**Choice of biaxial strain in the (0001) plane to reach a specified volume per atom for AlGa2N3 (P3m1)**

Using Quantum ESPRESSO 7.5 with PBE, a series of runs is made to locate the biaxial strain in the (0001) plane at which the volume per atom of AlGa2N3 (P3m1) matches 11.994 Å³ to within 0.030 Å³. Runs may be carried out at 0, +1, +2 and +3 %, and at no other settings.

The search begins at 0 %, where the value is 11.411 Å³. The value so far is too low. Since stretching a crystal usually gives it more volume, the next setting lies on the side this indicates, and +1 % gives 11.598 Å³.

A straight line through the last two runs reaches the target at about +3.1 %. The nearest available setting is +3 %, which gives 11.973 Å³. That lies within tolerance of the target of 11.994 Å³, and the search stops after three runs.